# Biaxial strain in the (0001) plane required for a given mean nearest-neighbour distance of Sc4AlN5 (R-3m)

This search looks for the biaxial strain in the (0001) plane that gives Sc4AlN5 (R-3m) a mean nearest-neighbour distance of 2.1754 Å, allowing 0.0020 Å. All runs are done in UPET with PET-MAD-S 1.6. For this search, runs are limited to -3.6, -2.4, -1.2 and 0 %.

A first calculation at −2.4 % gives 2.1596 Å. The current value is too low. Since stretching a crystal usually moves its atoms apart, the next run moves to −1.2 %, which gives 2.1741 Å. The value is within the tolerance. The search ends.